For CdTe (zinc blende), we ask which share of Te replaced by S gives an entropy at 298 K of 37 J/(K·mol of atoms), with a tolerance of 1 J/(K·mol of atoms), and answer it with PET-OMAD-S runs in UPET 0.3.1. Runs can be performed at 25, 50, 75 and 100 %, but not at any intermediate setting.

Starting at 50 %, we obtain 42 J/(K·mol of atoms). That is above the target. A second run, at 100 %, gives 36 J/(K·mol of atoms) and shows the direction. That result meets the target of 37 J/(K·mol of atoms) within the tolerance, and we stop after two runs.